At which pressure does the lattice parameter c of LiAuO (Fddd) come to 9.619 Å, within 0.030 Å? PBE calculations in the unnamed code were used to find out. The calculations could be set up at 0, 5, 10, 15 and 20 GPa and at no other settings.

A first calculation at 0 GPa returned 9.811 Å.

Because pressure usually shortens the lattice parameters, and because the value so far was too high, the search continued with 5 GPa. This run gave 9.632 Å. The result met the target of 9.619 Å within the tolerance, so no further runs were made.